To find the biaxial strain in the (110) plane that brings the strain normal to the plane of AlP (zinc blende) to 0.56 % (within 0.10 %), I ran a series of PBEsol calculations with GPAW 26.7.0. For this one, runs can be done at -1.6, -0.8, +0.8 and +1.6 % and nowhere in between.

The first run, at +1.6 %, gives -0.99 %.

At this point the result is too low. The physics helps here: a crystal that is stretched in a plane usually gets thinner across it. So -0.8 % is the sensible next step, and it returns 0.55 %.

The result is within the tolerance around the target, which ends the search after two runs.